Screening crystals that contain aluminium for a specified volume per atom

With PBEsol in Quantum ESPRESSO 7.5, 11 crystals that contain aluminium are calculated one at a time until a volume per atom within 0.5 Å³ of 23.8 Å³ is found. The candidates with their known mean atomic mass are as follows.

| candidate | mean atomic mass (u) |
|---|---|
| AlGa5N6 (Cm) | 38.30 |
| AlGaB2N4 (Amm2) | 21.79 |
| AlGa3Sb3N (Pmm2) | 76.93 |
| Al2Ga2As3P (Pm) | 56.14 |
| AlW (Cmm2) | 105.41 |
| AlGa2InAs4 (Amm2) | 72.62 |
| Al4CoNi2Cu (Pmmm) | 43.47 |
| Al2NiAg (R-3m) | 55.13 |
| AlInAsP (P3m1) | 61.92 |
| Al2BSbP2 (P3m1) | 41.41 |
| Al2PtRh (P4/mmm) | 87.99 |

Earlier work on crystals that contain aluminium shows that a higher mean atomic mass is mostly found together with a larger volume per atom, and this is used to direct the search. Candidate 1: Al2BSbP2. Result: 19.7 Å³. This is too low, so a crystal with a higher mean atomic mass is taken next: Al2Ga2As3P, with 56.14 u. It gives 22.1 Å³. The last two results, taken on a straight line, point to a mean atomic mass of about 66.57 u. The next candidate is therefore AlInAsP (61.92 u), giving 24.1 Å³. This is the crystal that was sought, and the search ends.